For Sc2AlInN4 (Imma), the pressure giving a mean nearest-neighbour distance of 2.1678 Å within 0.0010 Å is located with PBEsol calculations in GPAW. Runs exist for 0, 3, 6 and 9 GPa and for no other setting.

We start at 3 GPa, which gives 2.1585 Å. As pressure usually brings the atoms closer together and the result so far is too low, the search moves to 0 GPa, giving 2.1673 Å. This is within tolerance of the target, and the search ends.